The aim is to find the share of W replaced by Fe that gives TaW (Cmmm) a lattice parameter c of 4.5587 Å, to within 0.0050 Å. Runs with PET-OMat-S in UPET 0.3.1 settle the question. Runs are available only at the following settings: 0, 6.25, 12.5 and 25 %.

A first run at 12.5 % yields 4.5077 Å. Since the result lies below the target and one run says nothing about the trend, a second run is made at 25 %. It yields 4.4647 Å. The step went in the wrong direction, so the search turns around to 6.25 %, which gives 4.5329 Å. Going the same way a bit further, the run at 0 % gives 4.5591 Å. That is within the tolerance of the target, so the search ends after four runs in total. By interpolation between the runs, 4.5587 Å exactly corresponds to about 0.10 %.